Among 12 crystals of four elements, one with an effective hole mass of 0.58 mₑ is wanted, to within 0.04 mₑ. The effective hole mass is obtained for each candidate in turn with LDA, using GPAW 26.7.0. Before these calculations, the crystal structures were relaxed with r2SCAN.

Previous calculations give the minimum direct gap for each of the candidates. These values are set out in the table that follows.

```
candidate          minimum direct gap (eV)
Y2BeP2S (P-6m2)                      1.284
KScHf2O6 (I-42m)                     3.158
ZnCd2SeS2 (Imm2)                     0.821
HfTiAl4O10 (Amm2)                    3.279
MgZnCd3Te5 (Cm)                      0.804
ZrSi2GeO8 (Cm)                       4.208
ZnPb3Se2S2 (P3m1)                    1.513
AlTlCdTe4 (I-4)                      0.559
MgZnSi2As4 (I-4)                     1.003
LiMg2InS4 (I-42m)                    2.480
Al4Ga2As3P3 (Pm)                     1.307
Al4SeC2S (I-4)                       1.412
```

For crystals of four elements, previous results indicate that the minimum direct gap and the effective hole mass tend to rise together, a larger minimum direct gap mostly accompanying a larger effective hole mass. The next candidate is chosen with this in mind.

1. The first candidate is HfTiAl4O10, with an effective hole mass of 1.03 mₑ.
2. Too high, so the search moves to a smaller minimum direct gap. LiMg2InS4, at 2.480 eV, yields 0.60 mₑ.

The search therefore ends here, after two runs, with this crystal as the answer.